Finding the biaxial strain in the (0001) plane that gives Ta3Nb5N8 (P3m1) a chosen in-plane stress

The goal is to find the biaxial strain in the (0001) plane that gives Ta3Nb5N8 (P3m1) an in-plane stress of 10.10 GPa, within 2.00 GPa. Calculations with r2SCAN in VASP are used for this. The set of possible settings is -3, -1.5, +1.5 and +3 %, and no others can be run.

A first run is made at +3 %. It gives 21.11 GPa. So far the result is too high. Since more stretching needs more tensile stress, the next setting should be +1.5 %. The run with +1.5 % gives 11.25 GPa. This value is close enough to 10.10 GPa. No further runs are needed.